**Target mean nearest-neighbour distance of Zn3Se2S (Cmc2_1) and the biaxial strain in the (100) plane that yields it**

Using VASP with r2SCAN, we locate the biaxial strain in the (100) plane at which Zn3Se2S (Cmc2_1) reaches a mean nearest-neighbour distance of 2.3438 Å to within 0.0020 Å. The available settings are limited to -4.5, -3, -1.5 and 0 %.

The search begins at 0 %, which gives 2.3748 Å. We know that stretching a crystal usually moves its atoms apart. As the present value is too high, the search continues with -3 % and obtains 2.3482 Å. A further step in the same direction, to -4.5 %, gives 2.3383 Å. The search ends without a match. The neighbouring settings -4.5 % and -3 % bracket the target of 2.3438 Å, yet both results lie outside the tolerance. -3 % comes closest, at 2.3482 Å, and a straight line between the two results crosses the target near -3.7 %.